The question here is which pressure gives Mg3ZnO4 (P4/mmm) a lattice parameter a of 3.019 Å, within 0.003 Å. I calculated it with PBE in SIESTA 5.4.2. Runs are possible at 0, 2.5, 5 and 10 GPa and at no other settings.

Starting at 0 GPa, I get 3.037 Å.

The result so far is too high. Since pressure usually shortens the lattice parameters, I moved to 2.5 GPa, which gives 3.020 Å. That is within the tolerance, so the search ends here.